Which of 13 crystals that contain germanium has a minimum direct gap of 2.33 eV, within 0.10 eV? To answer this, the minimum direct gap is computed for each candidate in turn, with WC in PySCF. These calculations used structures relaxed in advance with PBE. The mean atomic mass of each candidate is already known and is listed below.

```
candidate,structure,mean atomic mass (u)
Zr2GeO6,P-3m1,39.0
HfGeO4,P-4m2,52.5
SiGe,wurtzite,50.4
HfGeO4,Cmmm,52.5
Si6GeSn,P-42m,45.0
SiGeO4,F-43m,27.5
SiGe,Pmm2,50.4
Si3GeO8,C2,23.7
GeSn4Te4Se,R3m,113.7
Cs2GeCl6,Fm-3m,61.2
Si7Ge3,Cm,41.4
CsGeCl3,R3m,62.4
TiGeO3,Amm2,33.7
```

Previous results for crystals that contain germanium show mean atomic mass and minimum direct gap varying in opposite directions in most cases, those with a higher mean atomic mass having a smaller minimum direct gap. This was used to direct the search. For the first candidate, HfGeO4 (Cmmm), the minimum direct gap comes out as 1.38 eV. The value falls short of the target. The next candidate therefore has a lower mean atomic mass: TiGeO3, at 33.7 u, which gives 2.29 eV. This crystal is therefore the one sought.